Locating a chosen elastic constant C33 among crystals of three elements

This section searches 14 crystals of three elements for a crystal with an elastic constant C33 of 331.3 GPa, to within 10.0 GPa. Each candidate in turn is calculated in UPET 0.3.1 with PET-OMAD-S.

Each candidate has a mean nearest-neighbour distance known from earlier calculations. These values appear in the following table.

```
candidate          mean nearest-neighbour distance (Å)
CaLi10Cd (P6/mmm)                               2.8970
Ga3BiP2 (I-4m2)                                 2.4354
BaZn2P2 (I4/mmm)                                2.6321
TiSiC (I-4m2)                                   1.9284
TaAgP2 (R-3m)                                   2.5828
CdZnS2 (P3m1)                                   2.3726
LuPd2Si2 (I4/mmm)                               2.5030
Sc2AlC2 (I4/mmm)                                2.0675
CaWO4 (I4_1/a)                                  1.9020
CaRh2Si2 (I4/mmm)                               2.5197
Li3MgCd4 (P-4m2)                                2.8588
ZnGeO3 (R-3)                                    1.9023
Rb3I2Br (P4/mmm)                                3.6725
ReW2O9 (P-3m1)                                  1.8782
```

Among crystals of three elements, a larger mean nearest-neighbour distance has mostly gone together with a lower elastic constant C33 in earlier results, and the search makes use of this.

For CdZnS2, the first candidate, the calculation gives 124.3 GPa. Being too low, the value points to a smaller mean nearest-neighbour distance. Accordingly, ReW2O9 (1.8782 Å) is calculated next, giving 325.9 GPa. The crystal sought is therefore this one, found within the tolerance of the target after two runs.